Objective: one of 11 crystals of space group P3m1 that contain nitrogen with a maximum zone-centre phonon frequency without LO shift of 573 cm⁻¹, to within 20 cm⁻¹. Method: PBEsol in CP2K 2026.2, one candidate per run.

From earlier calculations, the candidates have the following volumes per atom:

| candidate | volume per atom (Å³) |
|---|---|
| NbVN2 | 11.74 |
| CdGeSbN | 22.34 |
| CdGeBiN | 23.51 |
| HfCdN2 | 13.44 |
| WMoN2 | 11.53 |
| ScInN2 | 14.95 |
| InBN2 | 10.57 |
| YAlN2 | 14.29 |
| ZnSiN2 | 10.52 |
| RuWN2 | 11.17 |
| AlWN2 | 11.05 |

Previous results for crystals of space group P3m1 that contain nitrogen establish a tendency for the maximum zone-centre phonon frequency without LO shift to be lower where the volume per atom is larger. The search makes use of this. Initial candidate: AlWN2, with 760 cm⁻¹. The next candidate, ScInN2, has a larger volume per atom of 14.95 Å³, chosen because the last result was too high. Its result is 559 cm⁻¹. This crystal meets the criterion. The search ends after two runs.